I sought the pressure at which the mean nearest-neighbour distance of La2InAgSb4 (P-4m2) reaches 3.068 Å within 0.004 Å, using r2SCAN calculations in VASP. Calculations can be carried out only at the following settings: 0, 1.5, 3 and 6 GPa.

My first run used 0 GPa and gave a value of 3.151 Å. Given that pressure usually brings the atoms closer together, and that the value so far was too high, the appropriate next setting was 3 GPa. At this setting I found 3.105 Å.

The last two runs, joined by a straight line, point to about 5.4 GPa. At 6 GPa, the closest available setting, I obtained 3.069 Å. This meets the target: at 6 GPa the value is 3.069 Å, reached after three runs.